Searching among films that contain carbon for a chosen work function

The task is to find, among 12 films that contain carbon, one with a work function of 4.194 eV, give or take 0.050 eV. Candidates are calculated one by one with PBEsol in VASP 6.6.1. Here are the candidates alongside their mean nearest-neighbour distance, as found in earlier calculations.

| candidate | crystal structure | film | mean nearest-neighbour distance (Å) |
|---|---|---|---|
| TaC(110) | zinc blende | 8.5 Å | 2.0328 |
| TaNb2C3(10-10) | P-3m1 | 8.2 Å | 2.0825 |
| ZrVWC2(11-20) | R3m | 7.7 Å | 2.0458 |
| TiC(10-10) | P6_3/mmc | 6.2 Å | 2.0195 |
| GeC(001) | rock salt | 6.5 Å | 2.1462 |
| Ta3Nb2C5(110) | – | 8 Å, Nb at the surface | 2.1399 |
| VC(001) | – | 8 Å, V at the surface | 1.9801 |
| SiC2(11-20) | P-3m1 | 5.8 Å | 1.5723 |
| Hf4CN3(010) | C2/m | 6.4 Å | 2.1359 |
| SiC(10-10) | NiAs type | 9.9 Å | 1.9898 |
| ZrNbC2(11-20) | R-3m | 4.8 Å | 2.1829 |
| Hf2Ta3C5(110) | – | 8 Å, Hf at the surface | 2.1596 |

Earlier results for films that contain carbon show that those with a larger mean nearest-neighbour distance mostly have a smaller work function, which helps to guide the choice. We start with TaNb2C3(10-10), which gives 4.131 eV. Since the value is below the target, a crystal with a smaller mean nearest-neighbour distance comes next. ZrVWC2(11-20), whose mean nearest-neighbour distance is 2.0458 Å, yields 3.558 eV. The result for ZrVWC2(11-20) is further from the target than before, against the rule of thumb, which means the mean nearest-neighbour distance does not tell the whole story. The search goes on regardless. To bring the value up, the next choice has a smaller mean nearest-neighbour distance: VC(001), at 1.9801 Å, giving 4.274 eV. A straight line through the last two results puts the target at a mean nearest-neighbour distance of about 1.9874 Å. The nearest of the remaining candidates is SiC(10-10), at 1.9898 Å, and it gives 6.051 eV. Contrary to the rule of thumb, SiC(10-10) takes us further from the target, a reminder that the mean nearest-neighbour distance is not the whole story. We carry on. Since the value is above the target, a crystal with a larger mean nearest-neighbour distance comes next. TaC(110), whose mean nearest-neighbour distance is 2.0328 Å, yields 4.210 eV. This is the crystal being sought, so the search ends here.